There are 10 crystals that contain scandium to choose from, and the one wanted has a shear modulus of 69.6 GPa, to within 5.0 GPa. Its shear modulus is found by calculations with PET-OMAD-S in UPET, done for one candidate after another. For each candidate, the formation energy has been calculated before, and the values are given in the table below.

```
candidate              formation energy (eV/atom)
ScHfTi2Si4 (Pm)                           -0.8663
ScIn3 (Cu3Au type)                        -0.3724
ScCuSn (half-Heusler)                     -0.6093
Sc4Al3GaN8 (Pm)                           -1.5010
ScBi (rock salt)                          -0.7424
YScAl4N6 (Cm)                             -1.5394
Sc3HfN4 (Pm-3m)                           -2.1299
Sc3Ta3AlGaN2 (Amm2)                       -0.9136
YScAlN3 (Cm)                              -1.6239
Sc7Ti (P-6m2)                              0.0411
```

Earlier results for crystals that contain scandium show that those with a higher formation energy mostly have a lower value of the shear modulus. This was used to guide the choice of candidates. The search starts with Sc4Al3GaN8, which gives 151.0 GPa. Since the result is above the target, a crystal with a higher formation energy is chosen next. This is ScCuSn, whose formation energy is -0.6093 eV/atom, and it gives 53.6 GPa. A linear estimate points to a formation energy of about -0.7558 eV/atom. Among the remaining crystals, ScBi is closest (-0.7424 eV/atom). For it, 35.0 GPa is found. Against the rule of thumb, ScBi gives a value further from the target. So the formation energy is only a rough guide, and more candidates are tried. Since the result is below the target, a crystal with a lower formation energy is chosen next. This is Sc3Ta3AlGaN2, whose formation energy is -0.9136 eV/atom, and it gives 72.2 GPa. This is within the tolerance of the target, so this crystal is the one that was looked for.